For NiAg11Sn3Sb (Pm), the aim is to find the biaxial strain in the (100) plane at which the density comes to 9.774 g/cm³, within 0.005 g/cm³, using r2SCAN calculations in VASP. Within this work, runs are possible at -3, -2, -1 and 0 % and at no other settings.

A first run is made at -1 % and gives 9.732 g/cm³. It is known that stretching a crystal usually lowers its density. With the present value too low, the next run therefore uses -3 %, which yields 9.792 g/cm³. According to a linear estimate from the last two runs, the target lies near -2.4 %. The closest available setting, -2 %, gives 9.771 g/cm³. With this value inside the tolerance, the search is complete after three runs.